Problem: at which biaxial strain in its plane does the band gap of CdPSe3 (single layer) reach 0.997 eV, within 0.020 eV? I answer this with PBEsol calculations in VASP. I can only carry out calculations at 0, +1, +2 and +4 % and at no other setting.

At +1 % I obtain 1.301 eV.

This is too high, and one run does not tell me which way to go, so I try +4 %. It gives 0.991 eV. This is within the tolerance, so the search ends here after two runs.